Question: which of 13 crystals of space group I4/mcm has a band gap of 3.135 eV, within 0.200 eV? The band gap is calculated with HSE06@PBE in GPAW, one candidate at a time. The calculations used structures previously relaxed with PBEsol. Each candidate is listed with its mean atomic mass, which is already known.

| candidate | mean atomic mass (u) |
|---|---|
| TlAgI2 | 141.5 |
| YGaO3 | 41.3 |
| GaTlSe2 | 108.0 |
| MgHfO3 | 50.2 |
| KAlTe2 | 80.3 |
| NaGaTe2 | 87.0 |
| RbInTe2 | 113.9 |
| NaInSe2 | 73.9 |
| SrHfO3 | 62.8 |
| CsPbI3 | 144.2 |
| PbZrO3 | 69.3 |
| ZnTl3Cl5 | 95.1 |
| SrS2 | 50.6 |

In earlier results for crystals of space group I4/mcm, mean atomic mass and band gap mostly move in opposite directions, with a higher mean atomic mass corresponding to a smaller band gap. Candidates are chosen accordingly.

The search begins with YGaO3, for which the calculated band gap is 5.492 eV. The result is too high. NaGaTe2, with a higher mean atomic mass of 87.0 u, follows and gives 0.660 eV. A straight line through the last two results puts the target at a mean atomic mass of about 63.6 u. Of the remaining candidates, SrHfO3 comes nearest (62.8 u). It gives 5.928 eV. By a linear estimate, the target corresponds to a mean atomic mass of roughly 75.6 u. Of those left, NaInSe2, at 73.9 u, is the closest and yields 2.132 eV. Linear estimate from the last two points: target at a mean atomic mass of about 71.0 u. Closest remaining candidate: PbZrO3, at 69.3 u. Result: 3.092 eV. This crystal satisfies the tolerance for the target value 3.135 eV, which ends the search after five runs.